This search determines the pressure that brings the electron mean free path at 300 K of Ga2Au (antifluorite) to 13.20 nm, within 0.04 nm. Calculations use PBEsol and are performed in the unnamed plane-wave code. Runs are available only at the following settings: 0, 2.5, 5 and 10 GPa.

First run: setting 0 GPa, result 11.42 nm.

The initial run, at the outermost available setting, gave a value that is too low. One side of the range is left. 5 GPa is tried next and yields 13.18 nm.

The tolerance is met. No further runs are made.